Screening crystals that contain nickel by volume per atom

Task: pick out, from 10 crystals that contain nickel, one with a volume per atom of 12.73 Å³ (within 0.30 Å³). The volume per atom comes from PBE runs in VASP, one crystal per run. The table below gives the known mean atomic mass of each candidate.

| candidate | structure | mean atomic mass (u) |
|---|---|---|
| TaNbNi6 | Pmm2 | 78.25 |
| FeNiSi2 | P2_1 | 42.68 |
| FeNi7Pt6 | P4/mmm | 116.94 |
| Ni2Rh3B4 | P6_3/mmc | 52.15 |
| HfNiAu3 | Pnma | 165.62 |
| Pr2Ni3Sn6 | I4mm | 106.38 |
| Mn5NiSb5As4 | P4/n | 82.79 |
| Ni6Mo6C | Fd-3m | 72.30 |
| LiAl2Ni | Heusler | 29.90 |
| Tb4Ni13C4 | Cmmm | 68.89 |

Among crystals that contain nickel, a higher mean atomic mass mostly goes with a larger volume per atom. We use this to choose the next candidate. First up is HfNiAu3, with a result of 16.79 Å³. The result is above the target. We move to FeNi7Pt6, with a lower mean atomic mass of 116.94 u. Its result is 13.12 Å³. The last two results, joined by a straight line, point to a mean atomic mass of roughly 111.77 u. Next: Pr2Ni3Sn6 (106.38 u), result 23.10 Å³. So Pr2Ni3Sn6 moved us away from the target. The rule of thumb fails here, and the mean atomic mass is not the whole story. The search goes on. A lower mean atomic mass should bring the value down. So we try LiAl2Ni, at 29.90 u. The result is 12.76 Å³. So this crystal is the one sought. We stop here.